I looked for a crystal among 11 crystals that contain sulfur whose density is 4.953 g/cm³ to within 0.100 g/cm³, computing one at a time with PET-MAD-S 1.6 in UPET. Each candidate's mean atomic mass is known in advance:

| candidate | structure | mean atomic mass (u) |
|---|---|---|
| Sr3Sc2S6 | I4/mmm | 50 |
| Zn4Se3S | P3m1 | 66 |
| Mg3Zn3Cd4Hg2S12 | P31m | 63 |
| CdHgS2 | Pna2_1 | 94 |
| SnPbTeS | P4/mmm | 121 |
| Sn3Se2S | Immm | 91 |
| Zn4Cd8Te4SeS7 | P1 | 82 |
| Li3SI | R3 | 36 |
| Ga2TeS | R-3m | 75 |
| ZnHgSeS | R3m | 94 |
| ZnAu2GeS4 | I-42m | 83 |

Going by past results for crystals that contain sulfur, those with a higher mean atomic mass mostly show a higher density, and the candidate is chosen accordingly. The first candidate is Sr3Sc2S6, with a density of 3.205 g/cm³. Fell short. Next, Zn4Cd8Te4SeS7, whose mean atomic mass is higher at 82 u, gives 5.149 g/cm³. Since the value is too high, the next candidate is Ga2TeS, whose mean atomic mass is lower (75 u). Result: 5.777 g/cm³. That went against the rule of thumb: Ga2TeS is further from the target, so more than the mean atomic mass matters. Since the value is too high, the next candidate is Mg3Zn3Cd4Hg2S12, whose mean atomic mass is lower (63 u). Result: 4.466 g/cm³. Joining the last two results by a straight line, the target falls at a mean atomic mass of about 67 u. Next is Zn4Se3S, at 66 u: 5.013 g/cm³. So this one matches 4.953 g/cm³, and the search ends here.